A target Young's modulus among crystals that contain molybdenum

Using MACE-MPA-0 in MACE 0.3.16, the Young's modulus is calculated candidate by candidate until one of the 15 crystals that contain molybdenum comes within 10 GPa of 282 GPa.

Earlier calculations give the formation energy for every candidate, as listed here.

| candidate | formation energy (eV/atom) |
|---|---|
| Ta2VMoC2 (P3m1) | -0.464 |
| W2MoN3 (R32) | -0.309 |
| FePt2Mo (P4/mmm) | -0.281 |
| TaMo3N4 (P-3m1) | -0.543 |
| TiTaCo9Mo (P4mm) | -0.176 |
| PdRh7Mo (Imm2) | -0.092 |
| NbCrMo2N4 (P-6m2) | -0.550 |
| MoSiGe (Pnma) | -0.220 |
| Ta3MoSi4Ge4 (I4mm) | -0.274 |
| TaW2MoSi6Ge2 (I4mm) | -0.303 |
| TiMoB4 (Pmmm) | -0.721 |
| WMoSi2Ge2 (Aem2) | -0.217 |
| CrMoN2 (Pmm2) | -0.395 |
| Ti2TaNbMo4 (P2/m) | -0.083 |
| TaMo (Cmmm) | -0.098 |

The choice of candidates follows a pattern seen in earlier results for crystals that contain molybdenum: a higher formation energy mostly comes with a lower Young's modulus. The first candidate is MoSiGe, and its Young's modulus comes out as 298 GPa. The result exceeds the target. Moving to a higher formation energy, the next candidate is TiTaCo9Mo (-0.176 eV/atom), which gives 288 GPa. The search ends here, since this crystal meets the target of 282 GPa.